**Screening crystals of space group C2/m for a target formation energy**

This search covers 8 crystals of space group C2/m. The aim is a formation energy of -2.25 eV/atom, with a tolerance of 0.05 eV/atom, and the formation energy is computed with SevenNet-0+D3(BJ) in SevenNet 0.13.0 for one candidate at a time.

The table below lists the mean nearest-neighbour distance of each candidate, taken from earlier calculations.

```
candidate  mean nearest-neighbour distance (Å)
ScAlCu2O4                                1.880
YAlSi2O7                                 1.705
BaHf2O5                                  2.092
Sc5GaN6                                  2.190
Sb2Te3                                   2.920
Sr2ZrSnO6                                2.165
Sc5AlN6                                  2.173
Sc5InN6                                  2.226
```

Earlier results for crystals of space group C2/m show that those with a larger mean nearest-neighbour distance mostly have a higher formation energy. We use this to guide the choice of candidates.

Our first calculation was for YAlSi2O7. Its formation energy is -3.14 eV/atom.

The target lies higher, so we went to a crystal with a larger mean nearest-neighbour distance: ScAlCu2O4, at 1.880 Å, which gives -2.24 eV/atom.

This crystal meets the target within the tolerance, so no further candidates were needed after two runs.